Among 10 films with (110) faces, I looked for one with an ionisation energy of 8.119 eV to within 0.200 eV, running HSE06@PBE in GPAW on one candidate after the other. Before these calculations, the structures had been relaxed with PBE. The table lists the band gap for each candidate, as obtained in earlier calculations.

```
candidate,crystal structure,film,band gap (eV)
BP(110),–,"10 Å, P at the surface",1.26
SnO2(110),I-42d,6.2 Å,3.16
SnSiO4(110),I4_1/amd,4.6 Å,3.23
Li2O(110),antifluorite,13.1 Å,4.86
BaSe(110),rock salt,4.7 Å,3.24
Na2LiGaAs2(110),Cmce,9.2 Å,1.30
K2SiF6(110),Fm-3m,8.8 Å,8.76
Cd2As2O7(110),C2/m,16.7 Å,3.35
SiGe2Sn(110),I-42d,"6.3 Å, H-capped",1.83
SiSn(110),zinc blende,"4.3 Å, H-capped",2.57
```

Earlier results for films with (110) faces show that those with a larger band gap mostly have a higher ionisation energy. That guides the choice of the next candidate. For SiSn(110), the first candidate, the result is 5.367 eV. The result is below the target, so I moved to a crystal with a larger band gap, namely Li2O(110) at 4.86 eV. It gives 6.154 eV. Since the value falls short, a candidate with a larger band gap comes next. That is K2SiF6(110) (8.76 eV), which gives 10.124 eV. No hit this time. The computed values point to a band gap between 4.86 eV and 8.76 eV for the crystal we are after, and no remaining candidate sits in that range. Li2O(110) came closest with 6.154 eV.